For VWO4 (Cmmm), find the biaxial strain in the (001) plane that gives an in-plane stress of 9.63 GPa, within 0.90 GPa. Method PBE, program CP2K 2026.2. Only -2, -1, +1 and +2 % are available as settings.

Start at -1 %, giving -4.79 GPa.
The value is too low. Since more stretching needs more tensile stress, the next setting is +2 %, which gives 9.34 GPa.
That meets the target of 9.63 GPa within tolerance after two runs. Search complete.